**The minimum optical phonon frequency of crystals of space group Pmc2_1 and the selection of a candidate**

Which of 12 crystals of space group Pmc2_1 has a minimum optical phonon frequency of 138 cm⁻¹, within 4 cm⁻¹, is settled here by calculating the candidates one after another with PBE in VASP. Values of the volume per atom, known from earlier calculations, are collected below for all candidates.

| candidate | volume per atom (Å³) |
|---|---|
| GaAlN2 | 11.192 |
| AlNi2As | 13.569 |
| InAlN2 | 13.098 |
| GaAlSb2 | 30.102 |
| Ru2AsP | 14.727 |
| TiSiO4 | 19.509 |
| PtIrSi2 | 14.915 |
| GaInSb2 | 33.164 |
| ZrTiSi2 | 16.451 |
| PdPtSi2 | 15.218 |
| Ni2SiGe | 12.983 |
| ZnCdTe2 | 32.757 |

For crystals of space group Pmc2_1, earlier results indicate that a larger volume per atom usually comes with a lower minimum optical phonon frequency. The search uses this as a guide.

With GaAlSb2 as the first candidate, the result is 42 cm⁻¹. With the value too low, GaAlN2 follows, having a smaller volume per atom of 11.192 Å³. It gives 140 cm⁻¹. Here the tolerance is met, and this crystal is the one that was looked for.